The aim is to find the biaxial strain in the (001) plane at which the in-plane stress of V6PdPt (P4/mmm) reaches 1.72 GPa, to within 0.20 GPa. This is determined from calculations with PBE in VASP 6.6.1. Calculations are available only at -1, -0.5, +0.5 and +1 %.

The initial calculation, at −0.5 %, returns −0.90 GPa.

At this stage the result is too low. It is known that more stretching needs more tensile stress, so the search moved to +0.5 %, which gave 0.92 GPa.

On a linear estimate from the two latest runs, the target lies near +0.94 %. The nearest setting is +1 %, giving 1.82 GPa.

This lies within the tolerance, so the search ends here.